**Finding the share of Se replaced by S that gives Ga2TeSe (single layer) a target lattice parameter a**

The task is to find the share of Se replaced by S that gives Ga2TeSe (single layer) a lattice parameter a of 3.8964 Å, to within 0.0040 Å. The runs use PBE in GPAW. Calculations are available only at the following settings: 0, 33.3, 66.7 and 100 %.

Starting at 33.3 %, the run gives 3.9519 Å. Since the result is too high and one run cannot tell the direction, a second run follows at 66.7 %. It gives 3.9245 Å. Continuing in the same direction, the run at 100 % yields 3.8981 Å. That falls within the tolerance, which ends the search. It took three runs in total.